Which of 10 crystals that contain zinc reaches a transverse speed of sound of 2.630 km/s, within 0.070 km/s? To answer this, the transverse speed of sound is computed with PET-OMat-S in UPET 0.3.1 for one candidate at a time. Earlier calculations already provide the mean nearest-neighbour distance for every candidate, and these values are collected in the following table.

| candidate | structure | mean nearest-neighbour distance (Å) |
|---|---|---|
| Zn4Be2TeSe3S2 | Cm | 2.31 |
| Zn3SiGe2C3S3 | P31c | 2.07 |
| Zn6TeSe5 | P3m1 | 2.50 |
| YZn4Al8 | I4/mmm | 2.69 |
| ZnAl2SnN4 | Pm | 1.94 |
| Hf2ZnC | P6_3/mmc | 2.45 |
| SrMgZnN2 | P2/m | 2.25 |
| ZnFeNiAg | Pmm2 | 2.59 |
| Zn4CdO5 | I-4m2 | 2.03 |
| MgZn2SeS2 | I-4m2 | 2.41 |

In earlier results for crystals that contain zinc, crystals whose mean nearest-neighbour distance is larger mostly have a transverse speed of sound that is lower, which serves as a guide for the selection.

Beginning with YZn4Al8, the workflow obtains a transverse speed of sound of 1.866 km/s.

The result falls short of the target, so the search moves to Zn6TeSe5, whose mean nearest-neighbour distance of 2.50 Å is smaller. It gives 2.201 km/s.

Drawing a straight line through the two most recent results places the target near a mean nearest-neighbour distance of 2.26 Å. The nearest remaining crystal is SrMgZnN2, at 2.25 Å, which yields 3.831 km/s.

This is too high, so the next candidate should have a larger mean nearest-neighbour distance. The choice is Hf2ZnC, whose mean nearest-neighbour distance is 2.45 Å, and it gives 2.535 km/s.

A straight line through the last two results puts the target at a mean nearest-neighbour distance of about 2.44 Å. Of the remaining candidates, MgZn2SeS2 comes closest with 2.41 Å, and it gives 2.652 km/s.

This crystal satisfies the target within the tolerance, which ends the search after five runs.